### Finding the pressure at which SrNbSeO2 (P4/mmm) attains a chosen lattice parameter c

Using PET-MAD-S 1.6 in UPET 0.3.1, I searched for the pressure at which the calculated lattice parameter c of SrNbSeO2 (P4/mmm) equals 5.0982 Å to within 0.0100 Å. Calculations can be carried out only at the following settings: 0, 5, 10 and 15 GPa.

The first run, at 0 GPa, gave 5.2039 Å.

Given that pressure usually shortens the lattice parameters, and that the value so far was too high, the appropriate next setting was 5 GPa. At this setting I found 5.1041 Å.

The result agrees with the target within the tolerance, and the search was complete after two runs.